Search over pressure for the change in volume per atom of RuSe2 (Pa-3)

Question: at which pressure does the change in volume per atom of RuSe2 (Pa-3) reach -0.9 %, within 0.1 %? The answer is obtained from PBEsol calculations in VASP. Calculations are available only at 1.5, 3, 4.5 and 6 GPa.

At 4.5 GPa, the calculation yields -2.6 %. The result lies below the target. To find out which way the value moves, a run at 3 GPa is made, giving -1.8 %. The straight line through the previous two results meets the target at roughly 1.3 GPa, so the next run is at 1.5 GPa, the closest setting available. It gives -0.9 %. The deviation from the target -0.9 % is within the tolerance, so the search stops here.